At which pressure does the Poisson's ratio of K (bcc) come to 0.3967, within 0.0040? Calculations with PBEsol in VASP answer this. The set of permitted settings is 0, 2, 4 and 6 GPa. Runs outside this set are not possible.

A first calculation at 6 GPa returns 0.4264. The extreme setting used first gave a value above the target, so the search continues on one side only, with 4 GPa. The result is 0.4144. Correct direction, insufficient step. Next: 0 GPa. Result: 0.3385. Since the target falls between the values at 0 GPa and 4 GPa, 2 GPa is chosen next. Result: 0.3942. This is within tolerance of the target, and the search ends.